Among 13 films that contain chlorine, which one has an ionisation energy of 7.5 eV, within 0.1 eV? We calculate the ionisation energy one candidate at a time with PBEsol in CP2K. From earlier calculations we already know the band gap of each candidate, which is listed here:

```
candidate         crystal structure                     film  band gap (eV)
BaCl2(111)                 fluorite                    8.4 Å           5.28
CsKCl2(110)                       –   9 Å, Cs at the surface           3.98
LaCN2Cl(010)                 P2_1/m                    8.0 Å           3.37
KCl(110)                          –    9 Å, K at the surface           4.37
Li3ICl2(100)                 I4/mmm                    7.8 Å           3.20
Na5BrCl4(11-20)                R-3m                    6.0 Å           3.72
CsCuBrCl2(100)                 Cmcm                    7.2 Å           0.26
Li2BrCl(11-20)                    –   8 Å, Cl at the surface           5.22
Rb2PdCl6(111)                 Fm-3m                    5.7 Å           1.46
RbKCl2(110)                       –   9 Å, Rb at the surface           4.34
Sr10N5Cl2F3(001)                  –  13 Å, Cl at the surface           1.29
CsRbCl2(110)                 P4/mmm                    6.7 Å           4.62
CaCl2(111)                 fluorite                    7.6 Å           5.09
```

So, going by earlier results for films that contain chlorine, a larger band gap mostly means a higher ionisation energy, and that is how the candidate is chosen. The first candidate is KCl(110), with an ionisation energy of 5.8 eV. We're below the target, so we pick Li2BrCl(11-20), whose band gap of 5.22 eV is larger. That gives 7.4 eV. That settles it: this crystal is the one we were looking for.